Here are 16 films that contain zinc. We want one whose electron affinity comes to 4.9 eV, within 0.1 eV. Candidates are calculated one after another with WC in SIESTA. Each candidate's mean nearest-neighbour distance is already known from past calculations. The table gathers them in one place.

```json
[
  {"candidate": "NaZnSb(100)", "crystal structure": "P4/nmm", "film": "8.8 Å", "mean nearest-neighbour distance (Å)": 2.82},
  {"candidate": "ZnS(10-10)", "crystal structure": "wurtzite", "film": "9.8 Å", "mean nearest-neighbour distance (Å)": 2.29},
  {"candidate": "MgZn3O4(10-10)", "crystal structure": "–", "film": "11 Å, Mg at the surface", "mean nearest-neighbour distance (Å)": 1.94},
  {"candidate": "Mg3ZnSn2O6(100)", "crystal structure": "–", "film": "13 Å, Sn at the surface", "mean nearest-neighbour distance (Å)": 2.10},
  {"candidate": "MgZn2N2(11-20)", "crystal structure": "P-3m1", "film": "9.9 Å", "mean nearest-neighbour distance (Å)": 1.95},
  {"candidate": "ZnO(10-10)", "crystal structure": "–", "film": "11 Å, Zn at the surface", "mean nearest-neighbour distance (Å)": 1.93},
  {"candidate": "ZnSnF6(10-10)", "crystal structure": "R-3", "film": "7.6 Å", "mean nearest-neighbour distance (Å)": 1.96},
  {"candidate": "Li2ZnCdP2(11-20)", "crystal structure": "R3m", "film": "6.3 Å", "mean nearest-neighbour distance (Å)": 2.47},
  {"candidate": "CdZnS2(11-20)", "crystal structure": "R3m", "film": "6.0 Å", "mean nearest-neighbour distance (Å)": 2.35},
  {"candidate": "ZnSnTeC(11-20)", "crystal structure": "R3m", "film": "3.8 Å", "mean nearest-neighbour distance (Å)": 2.16},
  {"candidate": "ZnF2(110)", "crystal structure": "rutile", "film": "10.0 Å", "mean nearest-neighbour distance (Å)": 1.99},
  {"candidate": "Mg5ZnO6(100)", "crystal structure": "–", "film": "13 Å, Mg at the surface", "mean nearest-neighbour distance (Å)": 2.11},
  {"candidate": "LiZnP(110)", "crystal structure": "half-Heusler", "film": "14.2 Å", "mean nearest-neighbour distance (Å)": 2.44},
  {"candidate": "ZnCu2GeSe2S2(110)", "crystal structure": "Pmn2_1", "film": "10.0 Å", "mean nearest-neighbour distance (Å)": 2.29},
  {"candidate": "Zn2TeS(11-20)", "crystal structure": "R3m", "film": "4.0 Å", "mean nearest-neighbour distance (Å)": 2.36},
  {"candidate": "Mg2Zn2SeS3(11-20)", "crystal structure": "P3m1", "film": "5.9 Å", "mean nearest-neighbour distance (Å)": 2.36}
]
```

The choice of candidates draws on a trend seen in films that contain zinc. There, a larger mean nearest-neighbour distance mostly goes with a smaller electron affinity. First up is Mg3ZnSn2O6(100), with a result of 3.1 eV. This is below the target. A candidate with a smaller mean nearest-neighbour distance should help, and ZnO(10-10) has one, at 1.93 Å. Its result is 4.9 eV. The result falls within the tolerance. This is the crystal the search set out to find.